## Choosing the biaxial strain in the (10-10) plane at which Al2O3 (R-3c) attains a required volume per atom

At which biaxial strain in the (10-10) plane does the volume per atom of Al2O3 (R-3c) reach 8.388 Å³, to within 0.008 Å³? Calculations with rigid-ion Morse in LAMMPS are used to find out. Only the settings 0, +0.5, +1 and +1.5 % are available for calculation.

Starting at +1.5 %, we obtain 8.500 Å³. So far the result is too high. Given that stretching a crystal usually gives it more volume, the setting on the side indicated is +0.5 %, and it yields 8.390 Å³. The value lies inside the tolerance, so the search finishes with two runs.